This section determines the pressure at which the density of AlBP2 (P-4m2) reaches 2.74 g/cm³, within 0.02 g/cm³, using PBEsol calculations in GPAW 26.7.0. Runs can be carried out at 0, 5, 10, 15 and 20 GPa, and at no other setting.

The first run, at 0 GPa, gives 2.63 g/cm³.

The value obtained so far is too low. Since pressure raises the density, the next run uses 5 GPa, which gives 2.74 g/cm³.

This is within the tolerance, and the search ends after two runs.